**Band gap across crystals that contain oxygen**

We look for a crystal among 11 crystals that contain oxygen with a band gap of 4.12 eV. A deviation of up to 0.20 eV is accepted. Each candidate is calculated separately with VASP at the rSCAN level. Before these calculations, all structures had been relaxed with PBE+D3(BJ). The table below gives the known mean atomic mass of each candidate.

```
candidate          mean atomic mass (u)
ZnSn3O4 (Amm2)                       61
MgSnO2 (P4mm)                        44
Al2CdSiO6 (P-3m1)                    29
BPO4 (I222)                          18
As2O3 (P2_1/c)                       40
Sb3AsO6 (P2_1)                       54
WMoS2O2 (P-6m2)                      63
ZrMo2O8 (P-3m1)                      37
CdSn3O4 (Amm2)                       67
SbAsO3 (P2_1/c)                      49
Sb2O3 (P2_1/c)                       58
```

The choice is guided by earlier results for crystals that contain oxygen. They show that a higher mean atomic mass mostly comes with a smaller band gap. Candidate 1 is Sb3AsO6. It gives 3.27 eV. The value falls short. SbAsO3 has a lower mean atomic mass, namely 49 u. We calculate it and get 3.60 eV. A linear estimate from the last two points suggests a mean atomic mass near 41 u. The closest remaining crystal is As2O3, at 40 u. The result is 4.10 eV. This crystal meets the target of 4.12 eV within the tolerance. We stop here, after three runs.